### Identifying a crystal with the required mean nearest-neighbour distance among crystals of space group Cmm2

The aim is to identify which of 12 crystals of space group Cmm2 has a mean nearest-neighbour distance of 2.706 Å, within 0.030 Å. The mean nearest-neighbour distance is calculated for one candidate at a time, using PBEsol in VASP.

The following table lists the candidates and their known mean atomic mass.

| candidate | mean atomic mass (u) |
|---|---|
| Sr2Ca2As2O | 60.18 |
| Fe7CoB4 | 41.09 |
| Zr2Ta5NbSi4 | 107.70 |
| HfWGe2O8 | 52.97 |
| TaW2Mo | 161.15 |
| Cr5W3 | 101.44 |
| Sc5Al2InN8 | 31.60 |
| ZrSi2GeO8 | 29.00 |
| TiGe2SnO8 | 36.65 |
| Zn3PbSe2S2 | 78.18 |
| Hf2NbFeO8 | 52.81 |
| MnFe2CoB2 | 41.20 |

Earlier results for crystals of space group Cmm2 show that those with a higher mean atomic mass mostly have a larger mean nearest-neighbour distance. This relation is used to guide the choice of candidates. The first candidate is TiGe2SnO8, whose mean nearest-neighbour distance comes out as 1.914 Å. Since the result falls short of the target, the next candidate should have a higher mean atomic mass. TaW2Mo, at 161.15 u, is selected and yields 2.718 Å. The value agrees with the target of 2.706 Å within the tolerance, so this crystal is the one being looked for.